Adjusting the biaxial strain in the (0001) plane to reach a target minimum direct gap in SrHfCO (R3m)

For SrHfCO (R3m), the aim was to find the biaxial strain in the (0001) plane at which the minimum direct gap reaches 0.694 eV, to within 0.010 eV. The calculations were made with PBE in VASP 6.6.1. Only the settings -2.4, -1.6, -0.8 and 0 % can be run, and no values in between.

A first run at 0 % gave a value of 0.964 eV. With the extreme setting of the first run giving too high a result, every remaining candidate lay on a single side of it. Of these, −0.8 % was tried next, and the calculation returned 0.879 eV.

The last two runs, joined by a straight line, suggest about −2.54 %. At −2.4 %, the nearest setting available, the result was 0.698 eV. With this result the target is met within the tolerance, after three runs.